Target: a volume per atom of 22.030 Å³, within 0.500 Å³, among 11 crystals that contain gallium. Each candidate is calculated in turn with r2SCAN in the unnamed plane-wave code.

For guidance, the table gives the already known mean atomic mass of every candidate.

```
candidate       structure  mean atomic mass (u)
GaAuSe2             I-42d                 106.2
LuGa3          Cu3Au type                  96.0
Ga2SbAs            Pmc2_1                  84.0
Al2GaInBAs5           R3m                  62.4
Ga3P2N               P3m1                  47.5
Al3GaSb4              R3m                  79.7
Ga3As2N             I-4m2                  62.2
GaAlSb2            P4/mmm                  85.1
GaIn3AsP3              Cm                  72.8
Ca3GaO              Pm-3m                  41.2
Ga2In2Bi2SbAs         R3m                 123.0
```

Within crystals that contain gallium, the mean atomic mass and the volume per atom have tended to rise together: those with a higher mean atomic mass mostly have a larger volume per atom. This informs the choice.

Starting with Ga3P2N gives a volume per atom of 17.195 Å³.

Too low. Moving to a higher mean atomic mass, the next candidate is GaIn3AsP3 (72.8 u), which gives 24.976 Å³.

From the last two results, a linear estimate calls for a mean atomic mass of roughly 63.2 u. Next is Al2GaInBAs5, with 62.4 u, returning 22.136 Å³.

Target of 22.030 Å³ met. This crystal is the one the search was after.